The question is which of 8 crystals that contain scandium has a band gap of 2.733 eV, within 0.100 eV. The band gap is calculated for one candidate at a time with PBE in GPAW. The table below lists one value per candidate. That value is the mean nearest-neighbour distance, taken from earlier calculations.

```
candidate          mean nearest-neighbour distance (Å)
Y2ScSb3 (Immm)                                   3.013
ScAlSb2 (P3m1)                                   2.738
ScAlAs2 (P3m1)                                   2.525
CaMg4Sc (P-6m2)                                  3.125
Sc3Al2BN6 (P3m1)                                 1.880
ScBiO3 (P3m1)                                    2.222
Sc2AlInN4 (Cmmm)                                 2.182
ScTaSi2O8 (I-4m2)                                1.720
```

The choice of candidate follows a rule for crystals that contain scandium. In earlier results, a larger mean nearest-neighbour distance mostly came with a smaller band gap.

1. The first candidate is ScAlSb2. Its band gap comes out as 0.979 eV.
2. The value is too low. The search moves to a smaller mean nearest-neighbour distance. For Sc2AlInN4, with 2.182 Å, the result is 0.961 eV.
3. The result for Sc2AlInN4 moved away from the target. This runs against the rule of thumb. So the mean nearest-neighbour distance is not all that counts. The search goes on. A result that is too low calls for a smaller mean nearest-neighbour distance. The candidate ScTaSi2O8 has 1.720 Å. It yields 3.572 eV.
4. The last two results, joined by a straight line, suggest a mean nearest-neighbour distance of about 1.868 Å. Among those left, Sc3Al2BN6 (1.880 Å) is closest, and it gives 2.721 eV.

This crystal is the one that was looked for.